Finding the pressure that gives WMo (R-3m) a chosen density

I tried to determine the pressure at which WMo (R-3m) reaches a density of 14.144 g/cm³, allowing a deviation of 0.020 g/cm³. All runs were done with PBE in VASP 6.6.1. My calculations are limited to the settings 0, 3, 6 and 9 GPa.

For a starting point I chose 3 GPa. This gave 14.297 g/cm³.

Because pressure raises the density, and my value was too high, I tried 0 GPa next and obtained 14.134 g/cm³.

Because this result is within the tolerance of the target, I did not need any further runs.

If I interpolate between the runs, exactly 14.144 g/cm³ would be reached at about 0.18 GPa.